**Biaxial strain in the (111) plane required for a target mean nearest-neighbour distance in K2NaAlF6 (Fm-3m)**

Task: find the biaxial strain in the (111) plane at which the mean nearest-neighbour distance of K2NaAlF6 (Fm-3m) reaches 2.046 Å, within 0.001 Å. Calculations with PET-MAD-S 1.6 in UPET answer this. Runs are possible only at -2.25, -1.5, -0.75 and 0 %.

Run 1 is at −0.75 %: 2.057 Å.

The value is too high. Since stretching a crystal usually moves its atoms apart, the next run uses −2.25 %, which gives 2.044 Å.

The target lies between the results at −2.25 % and −0.75 %. The next run, at −1.5 %, gives 2.051 Å.

Look at −2.25 % and −1.5 %. No other setting lies between them. The target of 2.046 Å falls between their results. But both results miss the tolerance. So the search ends with −2.25 % as the closest, at 2.044 Å. Drawing a straight line between the two results gives about −2.04 %.